Here we search for the thickness of a film with (100) faces that brings the ionisation energy of Al2O3 (C2/m) to 6.851 eV within 0.010 eV, using PBEsol in VASP. We can only run the calculation at the following settings: 5.7, 11.5, 17.2 and 22.9 Å.

We start at 11.5 Å and obtain 6.961 eV. Since the result is too high and one run gives no direction, we add a run at 17.2 Å. It gives 6.857 eV. That is within the tolerance, and the search ends here.